**A target elastic constant C13 among crystals of the WC type**

Which of 10 crystals of the WC type has an elastic constant C13 of 71.80 GPa, within 8.00 GPa? To answer this, candidates are calculated one after another with MACE-MPA-0 in MACE 0.3.16. Earlier calculations provide the formation energy of each candidate, as listed below.

| candidate | formation energy (eV/atom) |
|---|---|
| WC | -0.1204 |
| CrC | 0.0539 |
| CoRh | 0.0503 |
| TaC | -0.2690 |
| MoC | -0.0842 |
| CoAg | 0.4528 |
| FePd | 0.0032 |
| ErLu | 0.0009 |
| TaCu | 0.2836 |
| CoPt | -0.0367 |

The choice was guided by earlier results for crystals of the WC type, among which those with a higher formation energy mostly have a lower elastic constant C13. The first calculation, for WC, gives 313.02 GPa. Too high, so a crystal with a higher formation energy is tried: CoAg, at 0.4528 eV/atom, which gives 67.62 GPa. This crystal meets the target within the tolerance, which ended the search after two runs.